The question addressed here is at which pressure the mean nearest-neighbour distance of Al2Ga2Sb3P (Amm2) reaches 2.5027 Å, within 0.0010 Å, and calculations with VASP 6.6.1 at the PBEsol level are used to answer it. Only the settings 0, 0.5, 1 and 1.5 GPa are accessible to the calculations, which restricts the comparison to these points.

The first run, at 0 GPa, gives 2.5224 Å. The result so far was too high, and since pressure usually brings the atoms closer together, the next run used 1 GPa, which gave 2.5090 Å. On a linear estimate the target lies at about 1.47 GPa, and at 1.5 GPa, the nearest setting available, one obtains 2.5025 Å. This value is within the tolerance of the target, so no further runs were needed, and the search was complete after three runs.